**Search among crystals that contain oxygen for a crystal with a prescribed shear modulus**

It was to be determined which of 13 crystals that contain oxygen has a shear modulus of 117.0 GPa within 3.0 GPa. Candidates were calculated one after the other using CP2K at the PBE+D3(BJ) level. Values of volume per atom from earlier calculations are collected below for all candidates.

| candidate | structure | volume per atom (Å³) |
|---|---|---|
| BaCdO2 | P4/mmm | 18.1 |
| Ca3PbO | Pm-3m | 22.7 |
| Sr3PbO | Pm-3m | 27.8 |
| KBiO2 | R-3m | 17.7 |
| Bi2SeO2 | I4/mmm | 18.9 |
| SrGe2PbO6 | P4/mmm | 11.7 |
| Mg3ZnO4 | P4/mmm | 9.6 |
| Al2GaInO6 | R3 | 9.9 |
| SrSnO3 | cubic perovskite | 13.9 |
| BaHgO2 | R-3m | 24.7 |
| SnO2 | rutile | 12.6 |
| RbBiO2 | R-3m | 19.0 |
| BaSnO3 | cubic perovskite | 14.7 |

Since, for crystals that contain oxygen, a larger volume per atom has mostly been accompanied by a lower shear modulus in earlier results, candidates are chosen with this in view.

The search was started with BaSnO3. Its shear modulus was found to be 92.0 GPa. A result below the target was obtained, so Al2GaInO6 was selected, having a smaller volume per atom of 9.9 Å³. The calculation gave 107.4 GPa. Since the last result was too low, a candidate with a smaller volume per atom was taken. For Mg3ZnO4 (9.6 Å³), 115.4 GPa was obtained. This crystal meets the tolerance and is recorded as the result of the search, which required three runs.